At which strain along [010] under uniaxial stress does the minimum direct gap of AlIn4P5 (Cm) reach 0.893 eV, within 0.004 eV? We answered this with calculations using PBEsol in GPAW 26.7.0. The available runs are restricted to -2.25, -1.5, -0.75 and 0 %, and intermediate settings were not computed.

Starting at -1.5 %, we obtain 0.926 eV. Since the value is too high and one run cannot tell which way to go, we checked -0.75 % as well and found 0.955 eV. By a linear estimate from the last two results the target lies near -2.35 %, so the next run was at -2.25 %, the closest available, giving 0.892 eV. With this the target of 0.893 eV is met within the tolerance, and the search is complete.